**Tuning the volume per atom of HfSn4Se10 (P-3m1) by biaxial strain in the (0001) plane**

This brief looks for the biaxial strain in the (0001) plane at which HfSn4Se10 (P-3m1) has a volume per atom of 25.728 Å³, to within 0.050 Å³. The calculations use rev-vdW-DF2 and are run with VASP. For reference, the available settings are -1.5, -0.75, 0, +0.75 and +1.5 %, and no others.

Starting at 0 %, the calculation gives 26.083 Å³.
The value so far is too high. Since stretching a crystal usually gives it more volume, the next run moves to -0.75 %, which gives 25.867 Å³.
A straight line through the last two runs reaches the target at about -1.23 %. The nearest available setting is -1.5 %, which gives 25.636 Å³.
No setting meets the target of 25.728 Å³. The neighbouring settings -1.5 % and -0.75 % give results on either side of it, and both fall outside the tolerance. Of these, -1.5 % comes closest at 25.636 Å³. Interpolating linearly, the target would be reached at about -1.20 %.